**Looking through crystals of space group P3m1 that contain selenium for a set value of elastic constant C11**

Which of these 9 crystals of space group P3m1 that contain selenium reaches an elastic constant C11 of 58 GPa, within 1 GPa? We find out by running SevenNet-0 in SevenNet on one candidate after another.

We start from known values. Earlier calculations give the following mean nearest-neighbour distances:

| candidate | mean nearest-neighbour distance (Å) |
|---|---|
| Mg6TeSeS4 | 2.5087 |
| MgMn5Se3S3 | 2.4830 |
| Be3HgSe2S2 | 2.1988 |
| Zn2TeSe | 2.5442 |
| MgCd5Se3S3 | 2.5864 |
| MgZn5Se3S3 | 2.4177 |
| MgHg5Se3S3 | 2.6075 |
| Mn5HgSe2S4 | 2.4668 |
| HgCdSe2 | 2.6982 |

For crystals of space group P3m1 that contain selenium, earlier results suggest a simple rule: a larger mean nearest-neighbour distance mostly means a lower elastic constant C11. We follow it here. Starting with Be3HgSe2S2, we get 92 GPa. Above the target, so we choose MgCd5Se3S3, whose mean nearest-neighbour distance of 2.5864 Å is larger, and obtain 67 GPa. Too high, so we move to a larger mean nearest-neighbour distance and try HgCdSe2 (2.6982 Å), which gives 58 GPa. That is within the tolerance, so the search is over.